The volume per atom of Hf2TiTa2Se10 (P3m1) as the biaxial strain in the (0001) plane is varied

The task is to find the biaxial strain in the (0001) plane at which Hf2TiTa2Se10 (P3m1) has a volume per atom of 22.19 Å³, to within 0.03 Å³, using calculations with PBE+D3(BJ) in VASP. The calculations in this exercise can only be run at the following settings: 0, +0.5, +1 and +1.5 %.

Our first run is at 0 %, and it comes out at 22.10 Å³.

Since the value is too low and stretching a crystal usually gives it more volume, there is no need to test settings on the other side. The next run, at +0.5 %, produces 22.27 Å³.

Since 0 % and +0.5 % are neighbouring settings and neither of their results comes within the tolerance of the target, there is nothing left to try, even though the target of 22.19 Å³ lies between them. We therefore record +0.5 %, with 22.27 Å³, as the closest setting, and note that linear interpolation puts the target at about +0.26 %.